The search covers 10 crystals that contain lanthanum, looking for one with a density of states near the Fermi level of 0.7 states/eV per atom, within 0.1 states/eV per atom. Each candidate is calculated separately with PBE in VASP.

Earlier calculations give the mean nearest-neighbour distance of each candidate, as listed below.

| candidate | structure | mean nearest-neighbour distance (Å) |
|---|---|---|
| LaLu2TiO6 | P3m1 | 2.2059 |
| LaIrPb3 | I4mm | 2.8506 |
| LaRu2Ge2 | I4/mmm | 2.6338 |
| LaPd2As2 | P4/mmm | 2.7233 |
| LiLaSnP2 | Pmmm | 2.6958 |
| BaLaBi2Sb2 | Cm | 3.2010 |
| Li3La | Cu3Au type | 3.3743 |
| La2FeMoSn2 | P-4m2 | 2.9032 |
| La2InAu2Ge | P3m1 | 2.8951 |
| CaLaSn2O6 | R32 | 2.1952 |

Within crystals that contain lanthanum, earlier results link a larger mean nearest-neighbour distance to a higher density of states near the Fermi level in most cases. That link steers the choice. For LaRu2Ge2, the first candidate, the result is 0.5 states/eV per atom. Since the result is too low, the search turns to LaIrPb3, whose mean nearest-neighbour distance is larger at 2.8506 Å. Its result is 0.4 states/eV per atom. The result for LaIrPb3 moved away from the target, against the rule of thumb, so mean nearest-neighbour distance is not all that counts. The search continues. Since the result is too low, the search turns to BaLaBi2Sb2, whose mean nearest-neighbour distance is larger at 3.2010 Å. Its result is 0.6 states/eV per atom. That is close enough to the target to end the search, after three runs, with this crystal.